We looked for the biaxial strain in the (10-10) plane that brings the in-plane stress of Si (P6_3/mmc) to 1.9 GPa, with a tolerance of 0.2 GPa, using PBE in Quantum ESPRESSO 7.5. Our choice was restricted to the settings we could actually run, which were -1, -0.5, +0.5 and +1 %.

The first run, at +0.5 %, gives 1.0 GPa. Our current value is too low. From physics we expect that more stretching needs more tensile stress. Following that, we chose +1 %, and it gave 2.0 GPa. This meets the target of 1.9 GPa within the tolerance, which ends the search.